Finding the pressure at which WC (WC type) reaches a chosen product of resistivity and mean free path

In this example we ask at which pressure the product of resistivity and mean free path of WC (WC type) reaches 24.23 ×10⁻¹⁶ Ω m², within 0.03 ×10⁻¹⁶ Ω m². We answer the question with calculations using PBEsol in GPAW. The calculations can be carried out only at the following settings: 0, 2.5, 5 and 7.5 GPa.

At 0 GPa, the calculated value is 24.86 ×10⁻¹⁶ Ω m².
Since the first run sat at the edge of the available settings and its value was too high, the remaining settings all lie on one side. Of these, 2.5 GPa is tried next and gives 24.65 ×10⁻¹⁶ Ω m².
Assuming a straight line through the two most recent points, we expect the target at about 7.5 GPa. The run at 7.5 GPa, the nearest available setting, gives 24.24 ×10⁻¹⁶ Ω m².
This lies within the tolerance, and we stop the search at this point.